Target: a mean nearest-neighbour distance of 2.3821 Å for YBi2ClO4 (P4/mmm), within 0.0008 Å. The setting to vary is the biaxial strain in the (110) plane. All runs use LDA in CP2K. Settings are fixed in advance. They are 0, +0.75, +1.5 and +2.25 %, and runs are possible at these only.

At 0 %, the first calculation gives 2.3723 Å.

The value so far is too low. It is known that stretching a crystal usually moves its atoms apart. The next setting is therefore +0.75 %. It gives 2.3774 Å.

A straight line through the last two runs reaches the target at about +1.44 %. The nearest available setting is +1.5 %. It gives 2.3826 Å.

This is within the tolerance. The search ends.